## Which share of Se replaced by S brings the ionisation energy of As2Se3 (single layer) to a set value

The task is to find the share of Se replaced by S at which the ionisation energy of As2Se3 (single layer) reaches 6.22 eV, within 0.03 eV. We answer it with r2SCAN calculations in VASP. The crystal structures had been relaxed beforehand with a different method, PBE. Here the available settings are 0, 33.3, 83.3 and 100 %, and results exist for no others.

The search opens with a run at 0 %, which gives 5.74 eV. We started at one end of the available settings, and the value there is too low. Only the settings on the opposite side can help, so the next run uses 33.3 % and yields 5.85 eV. The direction was right, but the step was too small. Going on to 83.3 % yields 6.15 eV. A straight line through the last two runs reaches the target at about 95 %. The nearest available setting is 100 %, which gives 6.24 eV. With this result inside the tolerance, the search is finished.